**Screening crystals of space group Pm for a given Young's modulus**

The aim is to find, among 13 crystals of space group Pm, one with a Young's modulus of 78.21 GPa, within 7.00 GPa. Candidates are calculated one after the other with PET-OMAD-S in UPET.

The table lists the volume per atom of every candidate, taken from earlier calculations.

```
candidate      volume per atom (Å³)
Zr2PdPtSi4                    15.41
NbZn2BiN4                     13.07
Cd3Pd3Bi2                     20.08
AlGaIn3Sb5                    32.19
ZrTiMo2Si8                    14.38
Mg2ZnHgTe3Se                  30.58
Li4Cd2GeSnS8                  21.61
ZrHf2TiSi4                    16.35
Zr4HfTi2NbSi8                 16.25
Cu4BiSb3S8                    20.29
AlGa4In3Sb8                   30.82
Al3GaSb2AsP                   24.99
Ga3InSbAs2P                   24.75
```

The choice of the next candidate follows a trend from earlier results for crystals of space group Pm: where the volume per atom is larger, the Young's modulus is mostly lower.

The calculation for AlGaIn3Sb5 comes first and yields 59.10 GPa. The value is too low. The candidate Mg2ZnHgTe3Se has a smaller volume per atom, 30.58 Å³, and its result is 36.43 GPa. Mg2ZnHgTe3Se moved the value away from the target. The volume per atom is therefore not the only factor, and the search continues. Since the value is below the target, the search moves to a smaller volume per atom. Al3GaSb2AsP, at 24.99 Å³, yields 81.49 GPa. This matches 78.21 GPa within the tolerance. The search ends here.